The question is which of 15 crystals of space group C2/m has a longitudinal speed of sound of 5.788 km/s, within 0.200 km/s. Candidates were calculated one after another with SevenNet-l3i5 using SevenNet 0.13.0. The candidates are listed below together with their volume per atom, as determined in earlier calculations.

```
candidate     volume per atom (Å³)
Ca2ZrTiO6                     12.5
Rb8NbGaO8                     23.3
NaCuO2                        12.1
Sc4In3N7                      12.2
Zn2Cd5O7                      12.7
Ni2PdPt                       13.5
Zr2Ti3N5                      10.7
NbWSi2Ge2                     15.0
Sn2Te5                        34.8
Y6AlN7                        14.1
RbKTa2O6                      16.8
TiV3O8                        10.4
Zn2Al2GaInO8                  10.9
Ca2BiSbO6                     14.4
HfGa6W                        16.2
```

In the search, use was made of the tendency, seen in earlier results for crystals of space group C2/m, of a larger volume per atom to go mostly with a lower longitudinal speed of sound. The search was begun with Zn2Al2GaInO8, for which 7.069 km/s was obtained. The target having been exceeded, NbWSi2Ge2 was chosen for its larger volume per atom of 15.0 Å³. Its calculation gave 5.901 km/s. The search was accordingly concluded, this crystal being the one that was looked for.